For Pt (fcc), I look for the biaxial strain in the (001) plane at which the in-plane stress comes to 1.1 GPa, within 0.2 GPa, using EAM in LAMMPS. Keep in mind that the setup allows -3, -1.5, +1.5 and +3 % and nothing else.

My first run is at +3 %. It gives 1.5 GPa.
The value so far is too high. Since more stretching needs more tensile stress, I move to -1.5 %, which gives -1.6 GPa.
The target lies between the results at -1.5 % and +3 %, so I try +1.5 %, which lies between them. It gives 1.0 GPa.
That result is close enough to 1.1 GPa, and the search ends after three runs.